In this section I look for the biaxial strain in the (0001) plane that brings the density of states near the Fermi level of TaWSe2S2 (P3m1) to 0.460 states/eV per atom, within 0.005 states/eV per atom, with calculations done in SIESTA at the LDA level. The geometries were not relaxed as part of these calculations, but had been relaxed beforehand with PBE+D3(BJ). Only the settings -4.5, -3, -1.5 and 0 % were available for the runs.

The first run, at 0 %, gives 0.436 states/eV per atom. A value below the target was obtained in the first run, which used a setting at one end of the range. The search is therefore continued on the one remaining side, with -1.5 %. The result is 0.440 states/eV per atom. The last step went in the right direction but not far enough, so the next run was made further on at -3 %, which gives 0.460 states/eV per atom. Since this result lies within the tolerance, the search was complete after three runs.